**Solving for the strain along [100] under uniaxial stress at which HfI2F2 (Cmmm) reaches a target mean nearest-neighbour distance**

At which strain along [100] under uniaxial stress does the mean nearest-neighbour distance of HfI2F2 (Cmmm) come to 2.3370 Å, within 0.0006 Å? We answer this with PBE+D3(BJ) calculations in VASP. Only the following settings can be computed: -0.8, 0, +0.8 and +1.6 %.

The search begins at 0 %. This gives 2.3339 Å. The value so far is too low. We know that stretching a crystal usually moves its atoms apart. The next setting is therefore +0.8 %. It gives 2.3366 Å. That lies within the tolerance. The search took two runs.